At which thickness of a film with (11-20) faces does the mean nearest-neighbour distance of BN (wurtzite) come to 1.496 Å? The answer is found by calculations with PBEsol in Quantum ESPRESSO 7.5. A deviation of up to 0.002 Å is accepted. Calculations are restricted to the settings 5.1, 6.4, 7.6 and 8.9 Å.

The search starts at 8.9 Å. The result is 1.507 Å.

An extreme setting was used first. Its result is too high. This leaves the settings on one side only. The workflow selects 7.6 Å from them and obtains 1.495 Å.

This value lies within the tolerance. The search is complete after two runs.